Which of 10 films that contain zinc reaches an ionisation energy of 5.84 eV, within 0.04 eV? HSE06@PBE calculations in GPAW 26.7.0 test one candidate at a time. Before these calculations, the crystal structures had been relaxed with PBE.

The table lists the band gap of each candidate, as known from earlier calculations.

```
candidate          crystal structure                    film  band gap (eV)
ZnCdTe2(11-20)                  P3m1                   6.7 Å           2.58
Zn4TeSeS2(010)                    Cm                   4.0 Å           3.55
CaZn2As2(10-11)                P-3m1                  12.9 Å           1.46
Zn6Cd2SeS7(11-20)                  –  8 Å, Se at the surface           3.24
Zn2SeS(010)                   Pmc2_1                  20.5 Å           2.58
ZnP2(001)                     P2_1/c                  11.2 Å           0.86
ZnTe(10-10)                 wurtzite                  15.1 Å           2.29
Zn4CdSe4S(100)                  Imm2                   4.1 Å           3.26
ZnS2(001)                       Pa-3                   6.0 Å           2.50
Zn2TeSe(110)                       –  9 Å, Se at the surface           2.07
```

For films that contain zinc, earlier results suggest that the ionisation energy is mostly higher where the band gap is larger, so the choice follows the band gap. Starting with Zn4TeSeS2(010), the calculated ionisation energy is 6.54 eV. To come down, the next choice is ZnCdTe2(11-20), whose band gap of 2.58 eV is smaller. It gives 5.95 eV. The linear estimate from the last two results is a band gap of about 2.40 eV. The closest remaining candidate is ZnS2(001), at 2.50 eV: 5.86 eV. With this result the search has found its crystal, after three runs.